Using VASP 6.6.1 with r2SCAN+rVV10, we vary the pressure for CS2 (rutile) until its minimum direct gap comes to 2.85 eV, within 0.02 eV. Runs are possible only at 0, 0.5, 1, 1.5 and 2 GPa, so the answer is limited to these settings.

We start at 0 GPa and obtain 3.11 eV. Run one was made at the edge of the available settings. Its value was too high, which leaves settings on one side only. Setting 0.5 GPa comes next and gives 2.96 eV. A straight line through the last two runs reaches the target at about 0.87 GPa. The nearest available setting is 1 GPa, which gives 2.86 eV. That meets the target of 2.85 eV within the tolerance. The search ends after three runs.